**Finding the biaxial strain in the (001) plane that gives ScNbPb2O6 (Amm2) a target static permittivity**

I searched for the biaxial strain in the (001) plane at which the static permittivity of ScNbPb2O6 (Amm2) comes to 60.13, with a tolerance of 1.00, running PBEsol in VASP. Keep in mind that I can only compute at -2, -1, 0, +1 and +2 %.

At +1 % the first calculation gives 53.65.

That is too low, and one run doesn't tell me which way to go, so I made a second run at 0 %. It gives 48.26.

A straight line through the last two runs reaches the target at about +2.2 %. The nearest setting I can use is +2 %, which gives 60.81.

Since this is within the tolerance, I ended the search here.